The target is a minimum optical phonon frequency of 34 cm⁻¹, with a tolerance of 5 cm⁻¹. There are 11 crystals of space group R3m to choose from. We calculate them one at a time, with PBEsol in the unnamed plane-wave code. We already know the mean nearest-neighbour distance for every candidate from earlier calculations. Here they are.

| candidate | mean nearest-neighbour distance (Å) |
|---|---|
| In5AsP3N | 2.44 |
| TaMoCN | 2.13 |
| Cs4CdAsP | 3.09 |
| V2GeC | 2.16 |
| CuGePS | 2.22 |
| AlIn4N5 | 2.07 |
| CdS | 2.52 |
| Hf2CoCuGe2 | 2.48 |
| Zn5Cd2Te6S | 2.60 |
| AlIn4Sb5 | 2.77 |
| CaAsCN | 1.69 |

For crystals of space group R3m, a larger mean nearest-neighbour distance mostly goes with a lower minimum optical phonon frequency. Earlier results show this. It helps us pick the next candidate.

Our first choice is Cs4CdAsP. For it we obtain 28 cm⁻¹. The result is below what we want. We turn to AlIn4Sb5, which has a smaller mean nearest-neighbour distance of 2.77 Å. Its calculation gives 25 cm⁻¹. The result for AlIn4Sb5 is a surprise. It lies further from the target, although the mean nearest-neighbour distance suggested otherwise. The mean nearest-neighbour distance is not the only factor. The search continues. Since that falls short, we go for a smaller mean nearest-neighbour distance. Zn5Cd2Te6S, with a mean nearest-neighbour distance of 2.60 Å, gives 19 cm⁻¹. Here the rule of thumb fails. Zn5Cd2Te6S moved us away from the target. The mean nearest-neighbour distance does not explain everything. We continue. To bring the value up, we move to CdS, whose mean nearest-neighbour distance of 2.52 Å is smaller. Its result is 34 cm⁻¹. CdS meets the target. Its value is 34 cm⁻¹. The search took four runs.